# Searching crystals that contain bismuth for a wanted band gap

Which of 11 crystals that contain bismuth has a band gap of 0.332 eV, within 0.040 eV? We calculate the band gap with PBE+D3(BJ) in GPAW, one candidate at a time. Earlier calculations give the formation energy of each candidate. Here they are.

\begin{tabular}{lr}
\hline
candidate & formation energy (eV/atom) \\
\hline
InBiS3 (Cm) & -0.479 \\
AlCuBi2Se5 (P3m1) & -0.370 \\
BiSb3S6 (Cm) & -0.383 \\
LiInBi8Te14 (P2/m) & -0.276 \\
Bi2Sb2Te2SeS3 (Pm) & -0.272 \\
NbBiBr8 (C2/m) & -0.972 \\
BiTe (zinc blende) & 0.311 \\
Zn2HgBiP (P4mm) & 0.129 \\
Bi6Te4Se3S2 (Cm) & -0.329 \\
BiI3 (R-3) & -0.802 \\
SnPbBi2 (R3m) & 0.244 \\
\hline
\end{tabular}

We can lean on earlier results for crystals that contain bismuth. In those, crystals with a higher formation energy mostly had a smaller band gap. The choice follows this trend. We start with AlCuBi2Se5. The result is 0.000 eV. That is too low. So next we pick a crystal with a lower formation energy: InBiS3, at -0.479 eV/atom. It gives 1.018 eV. From the last two results, a straight line points to a formation energy of roughly -0.406 eV/atom. We take BiSb3S6, with -0.383 eV/atom, as the closest. It gives 0.307 eV. This is the crystal we were looking for.